The aim is to find the pressure at which the lattice parameter b of Si3GeC2 (Cmc2_1) reaches 19.93 Å, within 0.04 Å. This is determined by calculations with PBEsol in GPAW. Calculations are available only at 0, 4, 8 and 16 GPa.

At 16 GPa, the first calculation yielded 19.67 Å.

As the result is too low and pressure usually shortens the lattice parameters, the search was moved accordingly. With 8 GPa, 19.92 Å was obtained. This is within the tolerance of the target, and the search was ended after two runs.